# Finding the share of Se replaced by Te at which Mo4Se3S5 (Pm) reaches a target volume per atom

In this protocol the share of Se replaced by Te is varied until the volume per atom of Mo4Se3S5 (Pm), calculated with PBE+D3(BJ) in GPAW 26.7.0, matches 18.60 Å³ within 0.08 Å³. Runs are available at 0, 33.3, 66.7 and 100 % and at no other setting.

The search opens with a run at 100 %, which gives 19.77 Å³. The extreme setting used in the first run produced a value that was too high, which leaves only one side of the range open. The run with 66.7 % follows and gives 19.21 Å³. The linear estimate from the last two runs places the target at roughly 30 %, so the next run is made at 33.3 %, the nearest setting available. It gives 18.64 Å³. The target of 18.60 Å³ is thus met within the tolerance, which concludes the search.